Which of 9 crystals that contain molybdenum has a Drude plasma energy of 8.61 eV, within 0.10 eV? We calculate the Drude plasma energy with LDA in VASP 6.6.1, one candidate at a time. Here is the volume per atom of each candidate, as found in earlier calculations.

| candidate | structure | volume per atom (Å³) |
|---|---|---|
| NbMo2 | CdI2 type | 15.789 |
| MoP | WC type | 13.998 |
| WMo | CsCl type | 15.306 |
| MoSi2 | I4/mmm | 13.137 |
| TiMo | CsCl type | 14.882 |
| NbMo | CsCl type | 16.035 |
| NbMo | P4/mmm | 16.385 |
| W3Mo | Fm-3m | 15.414 |
| NiMo | P4/mmm | 12.490 |

Earlier results for crystals that contain molybdenum show that those with a larger volume per atom mostly have a higher Drude plasma energy. We use this to guide the choice. Our first calculation is for NiMo. It gives 7.17 eV. The result is too low. We move to a larger volume per atom and take MoSi2 (13.137 Å³). It gives 2.42 eV. The result for MoSi2 moved away from the target. That goes against the rule of thumb. So the volume per atom is not all that counts. The search goes on. We are below the target. So we look for a larger volume per atom. NbMo (P4/mmm), at 16.385 Å³, gives 8.57 eV. The search is over after three runs: this crystal is the one we were looking for.